This entry seeks, among 12 crystals that contain silicon, one with a minimum direct gap of 2.24 eV, within 0.20 eV. The minimum direct gap is calculated for one candidate at a time with r2SCAN in VASP 6.6.1. The crystal structures had been relaxed with PBEsol before these calculations.

The mean atomic mass of each candidate is already known:

| candidate | structure | mean atomic mass (u) |
|---|---|---|
| ZrHfSi2O8 | Amm2 | 38 |
| SiGe9 | I-4m2 | 68 |
| SiGeSn2O8 | Cmm2 | 39 |
| Zr2SiGeO8 | P3 | 34 |
| Cd4SiSnO8 | I-4 | 52 |
| Si4PbC5 | I-4 | 38 |
| TiSi2O6 | C2 | 22 |
| Si9Ge | I-4m2 | 33 |
| Si3Sn3N8 | P-6 | 39 |
| ScNbSi2O8 | I-4m2 | 27 |
| SnSiO4 | Pc | 35 |
| SiO2 | P3_221 | 20 |

Within crystals that contain silicon, earlier results link a higher mean atomic mass to a smaller minimum direct gap in most cases, which guides the choice of candidates.

Si4PbC5 comes first. Its minimum direct gap is 2.76 eV. With the result too high, SiGeSn2O8 is chosen for its higher mean atomic mass of 39 u. It returns 2.15 eV. That value meets the target of 2.24 eV, so this crystal is the one looked for.